The aim here is a volume per atom of 15.075 Å³ for MgInNi2 (I4/mmm), accurate to 0.100 Å³, and the setting to vary is the share of Ni replaced by Li. All runs use PBEsol in VASP. We should keep in mind that runs can only be made at the following settings: 0, 25, 50, 75 and 100 %.

We begin at 25 % and obtain 14.725 Å³. The value is below the target. With a single point the direction is not yet known, so a second run follows at 75 %. It gives 16.741 Å³. With the target between the values at 25 % and 75 %, we choose 50 %, which sits between them, and get 15.347 Å³. Here the search ends without a match. The settings 25 % and 50 % are neighbours, and the target of 15.075 Å³ falls between their results, but neither result lies within the tolerance. The closer of the two is 50 %, at 15.347 Å³. A straight line between the two results would reach the target at about 39 %.